Here I try to find, out of 12 crystals that contain cadmium, one whose minimum direct gap is 0.760 eV within 0.070 eV. Each candidate is calculated separately with TPSS in VASP 6.6.1. The calculations start from structures previously relaxed with PBEsol. The mean atomic mass of each candidate is already known and is listed below.

| candidate | structure | mean atomic mass (u) |
|---|---|---|
| V2Cd2O7 | Fd-3m | 39.9 |
| Zn3CdS4 | P3m1 | 54.6 |
| Cd5Te4Se | R3m | 115.1 |
| Ba2CdHgO4 | Pmn2_1 | 81.5 |
| MgCd5S6 | P3m1 | 64.9 |
| Nb2Cd2O7 | Fd-3m | 47.5 |
| Cd2Sb2O7 | Fd-3m | 52.8 |
| Cd4Te3Se | R3m | 113.9 |
| In2CdO4 | spinel | 58.0 |
| Ga2CdO4 | spinel | 45.1 |
| Ta2Cd2O7 | Fd-3m | 63.5 |
| KYCdN2 | P-4m2 | 53.7 |

My choice was guided by earlier results for crystals that contain cadmium. In these, a higher mean atomic mass mostly comes with a smaller minimum direct gap.

Starting with Cd4Te3Se, I obtain a minimum direct gap of 0.601 eV. Too low, so next comes Ba2CdHgO4 with a lower mean atomic mass of 81.5 u, giving 0.803 eV. It matches the target of 0.760 eV, so the search ends with this crystal.